Using r2SCAN in VASP, we look for the share of B replaced by Ga that gives BN (zinc blende) a longitudinal speed of sound of 7.801 km/s, within 0.400 km/s. Calculations are available only at the following settings: 0, 25, 50, 75 and 100 %.

We begin at 50 % and obtain 9.827 km/s.

Too high, then. To learn which way the value moves, a second run is made at 0 %, yielding 16.292 km/s.

Drawing a straight line through the last two results, we expect the target at about 66 %. The closest setting we can use is 75 %. It gives 8.553 km/s.

The last step went the right way but not far enough, so the next run is made further on, at 100 %. It gives 7.582 km/s.

That is within the tolerance. The answer is 100 %, with a value of 7.582 km/s, found after four runs.

The table below lists every run described above, in the order in which it was made.

| share replaced (%) | longitudinal speed of sound (km/s) |
|---|---|
| 50 | 9.827 |
| 0 | 16.292 |
| 75 | 8.553 |
| 100 | 7.582 |